# Finding a target bulk modulus among crystals of space group P-3m1 that contain palladium

I look among 8 crystals of space group P-3m1 that contain palladium for one with a bulk modulus of 68.75 GPa, within 2.00 GPa. Each candidate is calculated separately with PET-MAD-S 1.6 in UPET.

Before starting, I list the volume per atom of the candidates, which earlier calculations have already provided.

```
candidate        volume per atom (Å³)
AgAuPd6Sn4                     17.412
La2Al3Ga3Pd2Pt2                18.435
La2CdPd4Pb                     22.152
InAuPd2                        17.262
Mg3Pd2                         18.639
Cs4PdPtC4                      29.138
Pd2Pb3                         24.017
InAuPd2Sn2                     20.010
```

For crystals of space group P-3m1 that contain palladium, a larger volume per atom has mostly gone with a lower bulk modulus in earlier results, and this guides my choice.

The first candidate is InAuPd2, and its bulk modulus comes out as 122.33 GPa. This is too high, so I take a crystal with a larger volume per atom next: Pd2Pb3, whose volume per atom is 24.017 Å³. It gives 66.88 GPa. With this result I have found the crystal I was looking for.